# Adjustment of the share of Si replaced by Sn for a chosen density of Si3Ge3N8 (C2)

Calculations with MACE at the MACE-MPA-0 level were used to find the share of Si replaced by Sn for which the density of Si3Ge3N8 (C2) lies within 0.080 g/cm³ of 5.768 g/cm³. Only a fixed set of settings could be run, namely 0, 33.3, 66.7 and 100 %.

I began at 33.3 %, which gave 5.110 g/cm³. As the result was below the target and its direction of change was not yet known, I tried 66.7 % next and obtained 5.612 g/cm³. The last step went the right way but not far enough, so I continued to 100 %, which gave 6.035 g/cm³. This search found no suitable setting. For the neighbouring settings 66.7 % and 100 %, the results lie on either side of 5.768 g/cm³, each outside the tolerance. I take 66.7 %, at 5.612 g/cm³, as the closest, and linear interpolation suggests about 79 %.